Using PBEsol in the unnamed code, we vary the thickness of a film with (110) faces for MgO (rock salt) until its band gap comes to 2.195 eV, within 0.006 eV. Only the settings 4.5, 10.4, 16.4 and 22.3 Å are available for runs.

The first run, at 10.4 Å, gives 2.108 eV. The result lies too low. A single run shows no direction, so we add one at 16.4 Å, giving 2.191 eV. This is within the tolerance, so the search ends here.